Tuning the static permittivity of Nb2O5 (C2/m) by strain along [001] under uniaxial stress

Looking for the strain along [001] under uniaxial stress that gives Nb2O5 (C2/m) a static permittivity of 23.2 (within 0.8). Using r2SCAN in the unnamed plane-wave code. We can compute at -3, -2, -1 and 0 % and at no other settings.

First calculation at -2 % gives 34.6. Too high. Probe at -1 % to find the direction. It gives 25.8. Closer, still short. Further to 0 %. Result: 21.7. No setting meets the target. The target of 23.2 lies between the results for -1 % and 0 %. Neither result is within the tolerance. The closest is 0 %, with 21.7. A straight line between the two results reaches 23.2 at about -0.4 %.